The in-plane stress of SiGe3O8 (Immm) depends on the biaxial strain in the (001) plane. Target: -11.9 GPa, tolerance 2.0 GPa. Each run is a PBEsol calculation in GPAW 26.7.0. Runs are possible at -3, -1.5, +1.5 and +3 % only.

First run, at -3 %: -25.7 GPa. The last result was too low. The next step follows because more stretching needs more tensile stress. It is +1.5 %, which gives 10.1 GPa. By a straight line through the last two results, the target lies at about -1.3 %. Closest setting: -1.5 %. It gives -11.8 GPa. The result is close enough to -11.9 GPa. The search ends here, after three runs.

Run log, in chronological order:

| strain (%) | in-plane stress (GPa) |
|---|---|
| -3 | -25.7 |
| 1.5 | 10.1 |
| -1.5 | -11.8 |